Which of 9 crystals with the Heusler structure that contain cobalt reaches a maximum atomic spin moment of 2.823 μB within 0.070 μB? I address this with LDA calculations in FLEUR, one candidate after another. The structures used here had been relaxed beforehand with PBEsol, a different method.

The density of states near the Fermi level of each candidate is known from earlier calculations and is listed in the table below.

| candidate | DOS within 0.2 eV of the Fermi level (states/eV per atom) |
|---|---|
| MnGaCo2 | 0.545 |
| CoNi2Si | 1.259 |
| Co2RuSi | 1.622 |
| CrCo2Ge | 0.766 |
| MnCo2Pb | 0.376 |
| TiMnCo2 | 0.561 |
| CrCo2Si | 0.739 |
| MnCo2Si | 0.383 |
| AlFeCo2 | 0.375 |

For crystals with the Heusler structure that contain cobalt, earlier results indicate that the maximum atomic spin moment is mostly smaller where the density of states near the Fermi level is higher. This guides my choice.

I start with MnGaCo2, whose maximum atomic spin moment comes out as 2.545 μB.

Since the value is too low, the next candidate should have a lower density of states near the Fermi level. I take MnCo2Si (0.383 states/eV per atom), which yields 2.800 μB.

I therefore take this crystal as the one I was looking for, since its result meets the target within the tolerance. In total I made two runs.